Which of 12 crystals of three elements has a formation energy of −0.98 eV/atom, within 0.06 eV/atom? To find out, we calculate the formation energy with PET-MAD-S 1.6 in UPET, one candidate at a time.

The mean atomic mass is already known for every candidate and is listed in the table below.

\begin{tabular}{lr}
\hline
candidate & mean atomic mass (u) \\
\hline
Zr2AlC (P6\_3/mmc) & 55 \\
AuHgPd2 (Heusler) & 153 \\
YGaN2 (P-4m2) & 47 \\
GaIn4As5 (I-4) & 90 \\
Hg3Pb2Se5 (I-4m2) & 141 \\
HfVRe (Imma) & 139 \\
Zn3TeC (Pmmm) & 67 \\
Ca2BiCl (P3m1) & 81 \\
LiInSn (half-Heusler) & 80 \\
Ti2WSi6 (C2/m) & 50 \\
Zr2SN2 (P-3m1) & 49 \\
CuAsF4 (Cmmm) & 36 \\
\hline
\end{tabular}

Earlier results for crystals of three elements show that those with a higher mean atomic mass mostly have a higher formation energy. We used this to guide our choice of candidates. We start with Hg3Pb2Se5. Its formation energy is −0.32 eV/atom. The result is above the target. Following the rule of thumb, we turn to a lower mean atomic mass and try GaIn4As5 (90 u), which gives −0.39 eV/atom. Since we are above the target, we look for a lower mean atomic mass. For Zr2AlC it is 55 u, and the result is −0.77 eV/atom. The last two results define a straight line, which meets the target at a mean atomic mass of about 36 u. Of the remaining candidates, CuAsF4 with 36 u is nearest to this, and it gives −1.63 eV/atom. A straight line through the last two results puts the target at a mean atomic mass of about 50 u. Of the candidates left, Ti2WSi6 comes nearest, with 50 u, and it gives −0.34 eV/atom. A linear estimate from the last two results points to a mean atomic mass of roughly 43 u. Among the crystals not yet calculated, YGaN2 is nearest at 47 u, and we obtain −1.01 eV/atom. With this result the crystal meets the requirement, and the search stops.